Target: a band gap of 0.64 eV, within 0.08 eV. Candidates: 13 films that contain aluminium. Method: PBEsol in GPAW, one candidate per run.

The table lists the mean nearest-neighbour distance of each candidate, taken from earlier calculations.

```
candidate        crystal structure                     film  mean nearest-neighbour distance (Å)
AlAs(11-20)               wurtzite                    6.0 Å                               2.4370
NbAl12(001)                   Im-3                    7.6 Å                               2.7056
Al2Pt3Ge(110)                    –  13 Å, Ge at the surface                               2.6016
AlB3As2P2(010)                  Cm                    6.8 Å                               2.0258
AlIn(001)                        –   7 Å, Al at the surface                               2.7903
AlCuS2(110)                  I-42d                    7.4 Å                               2.2222
YAlO3(11-20)                  R-3c                    5.3 Å                               1.9161
AlInTl2Se4(100)              I-42m                   12.0 Å                               2.6557
Al4As3P(010)                    Cm                    4.0 Å                               2.3577
MnAlGe(100)                 P4/nmm                    5.8 Å                               2.4867
AlGa2As3(11-20)               P3m1                   10.1 Å                               2.4477
Al2Cu2Ir(0001)                   –  10 Å, Ir at the surface                               2.4215
AlGa4As5(11-20)                R3m                    4.0 Å                               2.4089
```

Earlier results for films that contain aluminium show that a larger mean nearest-neighbour distance mostly goes with a smaller band gap. This guides the choice.

1. The first candidate is AlCuS2(110). Its band gap comes out at 1.69 eV.
2. This is too high, so a crystal with a larger mean nearest-neighbour distance is next: AlGa2As3(11-20), with 2.4477 Å. It gives 0.68 eV.

The tolerance is met. The search is complete after two runs.